Locating a target formation energy within a set of crystals that contain tantalum

We sought which of 12 crystals that contain tantalum has a formation energy of -0.986 eV/atom, within 0.100 eV/atom, calculating the formation energy one candidate at a time with PBE in VASP 6.6.1. Each candidate's mean atomic mass, known in advance, is listed below.

```
candidate	structure	mean atomic mass (u)
Ta4AsBr	P4mm	146.44
TaCrC2	P4/mmm	64.24
TaPO	P2_1/c	75.97
ZrTaC2	P2/m	74.05
Ta2NbSi4Ge2	C2	79.16
TaCoRu2	P4/mmm	110.51
Ta2Ag	CdI2 type	156.59
NaTaO3	cubic perovskite	50.39
LaLuTa2O8	P-1	66.98
TaNb4CN4	Amm2	62.06
YTaO4	C2/c	55.64
TiTaC2	P6_3mc	63.21
```

For crystals that contain tantalum, earlier results indicate that the formation energy is mostly higher where the mean atomic mass is higher. We use this to guide the choice.

For the first candidate, TaCrC2, the calculation gives -0.216 eV/atom.

Being too high, this led us to a candidate with a lower mean atomic mass, namely YTaO4 (55.64 u), for which the calculation gives -3.280 eV/atom.

A linear estimate from the last two results places the target near a mean atomic mass of 62.08 u. The closest remaining candidate is TaNb4CN4, with 62.06 u. It gives -0.990 eV/atom.

As this value agrees with -0.986 eV/atom within the tolerance, this is the crystal sought, and the search ends here.